Among 12 crystals of space group Cmcm, we are looking for one whose mean nearest-neighbour distance is 1.78 Å, to within 0.04 Å. Each candidate is calculated in turn with SevenNet-l3i5 in SevenNet. For every candidate, the mean atomic mass is known in advance and listed below.

\begin{tabular}{lr}
\hline
candidate & mean atomic mass (u) \\
\hline
CaSn2O5 & 44.69 \\
Hf3Co2Ge3 & 108.90 \\
CoB & 34.87 \\
MgNb2O5 & 36.26 \\
ZnSn2O5 & 47.85 \\
ZnGe2O5 & 36.33 \\
Ru2Re & 129.45 \\
FeCo6 & 58.49 \\
LaSi & 83.50 \\
InCuAu & 125.11 \\
ZnSi2O5 & 25.19 \\
CaC2 & 21.37 \\
\hline
\end{tabular}

Earlier results show that, for crystals of space group Cmcm, the mean nearest-neighbour distance is mostly larger where the mean atomic mass is higher. This is the rule we use to pick candidates. Our first calculation is for ZnGe2O5, with a result of 1.88 Å. Too high. The next candidate should have a lower mean atomic mass, so we pick ZnSi2O5, with 25.19 u, and get 1.74 Å. That makes this crystal the one we wanted, and the search is done.